With LDA in GPAW, the minimum direct gap of 8 crystals that contain scandium is calculated in turn to find one within 0.02 eV of 1.09 eV. The structures were relaxed beforehand with rVV10.

For all candidates the mean atomic mass is known beforehand:

```
candidate	structure	mean atomic mass (u)
ScPbAsI2	P-6m2	116
Sc2Ge2O5	P-3m1	35
Sc2Ge2Te5	P-3m1	97
ScGeSnSbSe5	P3m1	84
Sc3GeSbS7	P3m1	46
Sc4GeTe7	P-3m1	95
ScGe2SbTe5	P3m1	106
ScGe2SbS5	P3m1	52
```

For crystals that contain scandium, earlier results link a higher mean atomic mass to lower values of minimum direct gap in most cases, which guides the choice of candidate. First comes ScGe2SbTe5, which gives 0.49 eV. The value is too low, so Sc2Ge2O5 is tried next for its lower mean atomic mass of 35 u. It gives 1.09 eV. The search therefore ends here with the crystal sought.